Finding the biaxial strain in the (0001) plane that gives AlGaIn2O6 (P-6m2) a chosen density

The aim is to find the biaxial strain in the (0001) plane that gives AlGaIn2O6 (P-6m2) a density of 6.25 g/cm³, to within 0.01 g/cm³. Runs with PBEsol in VASP 6.6.1 settle the question. Runs are available only at the following settings: -2.25, -1.5, -0.75 and 0 %.

Starting at −0.75 %, the calculation gives 6.28 g/cm³. At this point the value is too high. We know that stretching a crystal usually lowers its density. Following that, the next choice is 0 %, and the result is 6.23 g/cm³. Here the search runs out of settings. The result for −0.75 % and the result for 0 % sit on either side of 6.25 g/cm³, but neither is within the tolerance. Of the two, 0 % comes closest with 6.23 g/cm³. Joining the two results with a straight line reaches 6.25 g/cm³ near −0.30 %.